# Finding the right strain along [001] under uniaxial stress for a chosen transverse strain in Li3Au (Fm-3m)

For Li3Au (Fm-3m), the aim is a transverse strain of 1.3 %, within 0.1 %. The question is what strain along [001] under uniaxial stress gets there, and PBE calculations in SIESTA answer it. The search is confined to -3, -1.5, +1.5 and +3 %, as these are the only settings at which runs can be made.

Starting at +1.5 %, the calculation gives -0.7 %. The result so far is too low, and physics points the way: a crystal that is stretched in one direction usually shrinks across it. Moving accordingly to -1.5 % gives 0.7 %. A straight line through the last two runs reaches the target at about -2.8 %. The nearest available setting is -3 %, which gives 1.3 %. With that, the target of 1.3 % is met within the tolerance after three runs.

Here are all of those runs side by side, in the order in which they were carried out.

```json
[
  {"strain (%)": 1.5, "transverse strain (%)": -0.7},
  {"strain (%)": -1.5, "transverse strain (%)": 0.7},
  {"strain (%)": -3, "transverse strain (%)": 1.3}
]
```